## Screening crystals of space group P1 by density

Candidates: 13 crystals of space group P1. Target density: 4.292 g/cm³, within 0.200 g/cm³. Method: MACE-MPA-0+D3(BJ) in MACE, one candidate at a time.

The table below gives the known mean atomic mass of each candidate.

```
candidate      mean atomic mass (u)
AlIn7O12                      51.14
AlGa2In3N6                    49.58
Ca2Al7GaO14                   23.45
GaIn5As2P4                    76.46
Na2CaZrO4                     30.16
MgZn5Hg2Te4S4                 86.94
WTeS                         114.50
ZrTi3O8                       30.23
Al5In3O12                     33.57
Al5InAs2P4                    43.62
AlGa5Sb2As4                   76.57
Al6GaInAs8                    59.11
Mg3ZnSi4P8                    31.15
```

The choice is guided by earlier results for crystals of space group P1. There, a higher mean atomic mass usually means a higher density.

The opening candidate, Mg3ZnSi4P8, yields 2.568 g/cm³. This undershoots. The search turns to Al6GaInAs8, whose mean atomic mass is higher at 59.11 u. The result is 4.195 g/cm³. This is the crystal that was looked for. The search took two runs.